Among 13 crystals that contain fluorine, the task is to find one with a band gap of 1.31 eV, within 0.30 eV. The band gap is calculated with r2SCAN in VASP 6.6.1, one candidate at a time. The crystal structures had been relaxed with PBEsol before these calculations were run. Each candidate's mean atomic mass is already available and is shown in the table below.

```
candidate,structure,mean atomic mass (u)
BeF2,P3_121,16
Rb2KInF6,Fm-3m,44
NbAsF,Cmmm,62
NaAgF2,P4/mmm,42
MnPbAsF,P4/nmm,89
Rb2NiF6,Fm-3m,38
TiF2,fluorite,29
Ni2NF,P-4m2,38
MgZnF4,Cmmm,28
AgBiF4,Pmn2_1,65
Cu2AgF3,P-3m1,49
Na2LiScF6,Fm-3m,21
Sr4Cl7F,P-43m,51
```

In earlier results for crystals that contain fluorine, the mean atomic mass and the band gap mostly move in opposite directions, so that a higher mean atomic mass tends to mean a smaller band gap. The candidates are picked with this in mind. We start with Ni2NF, which gives 0.00 eV. This is too low, so the next candidate has a lower mean atomic mass: TiF2, whose mean atomic mass is 29 u. It gives 1.30 eV. That value is close enough to 1.31 eV, so this crystal is the one sought, found after two runs.